The question was which of 13 crystals that contain titanium had a minimum direct gap of 0.551 eV, within 0.100 eV. We calculated the minimum direct gap one candidate at a time, with r2SCAN in the unnamed code. The mean nearest-neighbour distance of every candidate was already known from earlier calculations. Here they are.

\begin{tabular}{lr}
\hline
candidate & mean nearest-neighbour distance (Å) \\
\hline
TiSnO4 (I4\_1md) & 1.970 \\
ZrTi2Pb3O9 (Cmmm) & 2.090 \\
TiSiC2 (R3m) & 1.930 \\
Zr2HfTiO8 (I-42m) & 1.980 \\
La3Ti2N3O4 (I-4m2) & 2.147 \\
Zr2HfTiS8 (I-42m) & 2.439 \\
TiSiO4 (I-4m2) & 1.794 \\
SrTi2PbO6 (P4/mmm) & 2.118 \\
Mg2ZrTiO6 (P4/mmm) & 2.072 \\
Zr2HfTiO8 (C222) & 2.010 \\
TiZnN2 (P3m1) & 1.981 \\
Sr2TiGeO6 (Fm-3m) & 2.068 \\
ZrTiS4 (P-4m2) & 2.476 \\
\hline
\end{tabular}

The choice followed earlier results for crystals that contain titanium. In these, the minimum direct gap was mostly smaller where the mean nearest-neighbour distance was larger.

First came Sr2TiGeO6. Its minimum direct gap was 3.167 eV. Above the target. A crystal with a larger mean nearest-neighbour distance was needed. We took ZrTiS4 (2.476 Å), which gave 0.574 eV. ZrTiS4 met the target with 0.574 eV. We stopped after two runs.